Suppose we need the volume per atom of ZnGa2S4 (I-4) to be 20.69 Å³, within 0.04 Å³. Calculations with PBEsol in GPAW tell us which biaxial strain in the (001) plane achieves this. Calculations are available only at the following settings: -2, -1, 0, +1 and +2 %.

We begin at 0 % and obtain 20.61 Å³. The value so far is too low. Since stretching a crystal usually gives it more volume, the next setting to try is +2 %, which gives 21.02 Å³.

Since the results at 0 % and +2 % bracket the target, the next run is at +1 %, in between, and it yields 20.82 Å³. No available setting reaches the target of 20.69 Å³ within the tolerance. The neighbouring settings 0 % and +1 % give results on either side of the target, but both fall outside it. The closest is 0 %, with 20.61 Å³. A straight line between the two results would reach the target at about +0.4 %.